This section determines, by MACE-MPA-0 calculations in MACE, the biaxial strain in the (100) plane that brings the mean nearest-neighbour distance of PdIrSiGe (Pm) to 2.4614 Å within 0.0010 Å. The set of permitted settings is restricted to -2.4, -1.2, 0, +1.2 and +2.4 %.

Starting at −2.4 %, the result is 2.4566 Å. The setting 0 % is chosen next, since the value so far is too low and stretching a crystal usually moves its atoms apart. The calculation at 0 % gives 2.4673 Å. A straight line through the last two runs reaches the target at about −1.3 %. The nearest available setting is −1.2 %, which gives 2.4616 Å. With this result the target of 2.4614 Å is reached within the tolerance, and the search stops.